For Zr4As4C (I4/mmm), the question is at which pressure the lattice parameter a reaches 4.50 Å, within 0.01 Å. Calculations with MACE-MPA-0+D3(BJ) in MACE answer it one run at a time. Only the following settings can be computed: 0, 1.5, 3 and 6 GPa.

We begin at 0 GPa, which gives 4.61 Å. The value so far is too high. Since pressure usually shortens the lattice parameters, the next setting to try is 1.5 GPa, on the side this points to. It gives 4.58 Å. Drawing a straight line through the two most recent results points to about 5.5 GPa. We take the closest setting, 6 GPa, and get 4.50 Å. The value now falls within the accepted range around the target, so the search is complete after three runs.

The table below lists every run described above, in the order in which it was carried out.

```
pressure (GPa)	a (Å)
0	4.61
1.5	4.58
6	4.50
```